Question: at which biaxial strain in its plane does the film height of MnBi2Te4 (single layer) reach 10.772 Å, within 0.020 Å? Calculations with SevenNet-0 in SevenNet 0.13.0 answer it. Only the following settings are available: 0, +1, +2 and +3 %.

At 0 %, the first run gives 11.028 Å. A value that is too high at an end setting leaves one direction open. The search takes that direction. +2 % gives 10.777 Å. That meets the tolerance, and the search stops after two runs.